**Screening crystals that contain oxygen for a target shear modulus**

We are looking for a crystal among 8 crystals that contain oxygen whose shear modulus is 63 GPa, to within 3 GPa. Each candidate is calculated with SevenNet-l3i5+D3(BJ) in SevenNet 0.13.0, one after the other. For each candidate, the volume per atom is known from previous calculations, as listed below.

| candidate | structure | volume per atom (Å³) |
|---|---|---|
| Li4Ta3NbO12 | R3 | 10.660 |
| MgSn3O4 | Pmm2 | 17.475 |
| Ba2SnPbO6 | Fm-3m | 15.350 |
| BaGaBCl2O3 | P6_3/m | 16.776 |
| LuScAl2O6 | P-3m1 | 10.798 |
| CdGeO3 | R-3c | 10.614 |
| MgZnGe2O6 | Pmc2_1 | 9.445 |
| La3ScO6 | R3 | 15.595 |

Earlier results for crystals that contain oxygen show that those with a larger volume per atom mostly have a lower shear modulus. We use this to guide the choice of candidates. A first run for MgSn3O4 yields 20 GPa. The result is below the target, which points to a crystal with a smaller volume per atom. Next is Li4Ta3NbO12 (10.660 Å³), giving 65 GPa. This crystal meets the target within the tolerance, so no further candidates were needed after two runs.